### Finding the strain along [0001] under uniaxial stress at which Mg5ZnTe6 (P-31m) reaches a wanted transverse strain

At which strain along [0001] under uniaxial stress does the transverse strain of Mg5ZnTe6 (P-31m) reach 0.21 %, within 0.04 %? We answer this with HISS+SOC calculations in the unnamed plane-wave code. Runs can be performed at -2, -1, +1 and +2 %, but not at any intermediate setting.

At −2 %, the first result is 0.47 %.

The result so far is too high. Since a crystal that is stretched in one direction usually shrinks across it, we move to −1 %, which gives 0.23 %. This lies within the tolerance, which completes the search.